This brief records a search among 12 crystals that contain hafnium for a formation energy of -0.6580 eV/atom (tolerance 0.0800 eV/atom). Each candidate is calculated in turn with GPAW at the PBEsol level.

The mean atomic mass of each candidate is already known and is listed below.

\begin{tabular}{lrr}
\hline
candidate & structure & mean atomic mass (u) \\
\hline
HfTi2CN2 & Imm2 & 52.37 \\
HfW3Si6Ge2 & Cm & 86.98 \\
Hf3TiSe8 & P1 & 101.26 \\
HfTiV2N4 & P2/m & 48.03 \\
Zr3HfSi4 & Pm & 70.56 \\
HfTaVC3 & Imm2 & 74.40 \\
Hf4Al2CN & P-3m1 & 99.24 \\
HfGeO4 & Amm2 & 52.52 \\
HfTi2VO8 & P-4m2 & 37.76 \\
HfW4C5 & P-6m2 & 97.39 \\
HfPtSi2 & Pmmm & 107.44 \\
La2HfFeS6 & Fm-3m & 70.45 \\
\hline
\end{tabular}

The selection is guided by a trend seen in earlier results for crystals that contain hafnium: those with a higher mean atomic mass tend to have a higher formation energy. For the first candidate, La2HfFeS6, the formation energy comes out as -1.4768 eV/atom. The value lies below the target. Moving to a higher mean atomic mass, the next choice is HfW4C5 (mean atomic mass: 97.39 u), with the result -0.1988 eV/atom. The straight line through the two most recent results reaches the target near a mean atomic mass of 87.71 u. HfW3Si6Ge2, with 86.98 u, is the closest candidate left. Its result is -0.3419 eV/atom. A straight line through the last two results puts the target at a mean atomic mass of about 63.98 u. Of the remaining candidates, Zr3HfSi4 comes closest (70.56 u), and it gives -0.9976 eV/atom. From the last two results, a straight line indicates a mean atomic mass of roughly 79.06 u. HfTaVC3, whose mean atomic mass of 74.40 u is nearest among those left, gives -0.6560 eV/atom. This is the crystal that was sought, and the search ends here.